Among 8 crystals that contain sodium, we look for a formation energy of −1.4802 eV/atom within 0.0600 eV/atom, running PBEsol calculations in SIESTA for one candidate at a time.

Earlier calculations give the volume per atom for each candidate, as the table lists.

| candidate | volume per atom (Å³) |
|---|---|
| Cs4Ba3Na5 (Amm2) | 57.149 |
| NaLi5S3 (Imm2) | 16.941 |
| Na4SrCO (P-6m2) | 20.444 |
| NaCu4SO3 (P3m1) | 12.219 |
| Na2CoSiO4 (C2/m) | 9.571 |
| NaIn2 (P6_3/mmc) | 26.073 |
| Na2CrO2 (Immm) | 13.423 |
| Na6Se2ClO8F (Fm-3m) | 15.718 |

The choice follows a trend from earlier results for crystals that contain sodium: where the volume per atom is larger, the formation energy is mostly higher.

The first candidate is Na2CoSiO4, and its formation energy comes out at −1.8972 eV/atom. We are below the target and move to a larger volume per atom: NaLi5S3, at 16.941 Å³, yields −1.3689 eV/atom. A linear estimate from the last two results suggests a volume per atom of roughly 15.388 Å³. The closest remaining candidate is Na6Se2ClO8F, with 15.718 Å³, whose calculation yielded −1.4796 eV/atom. With this result the crystal matches −1.4802 eV/atom, and the search stops after three runs.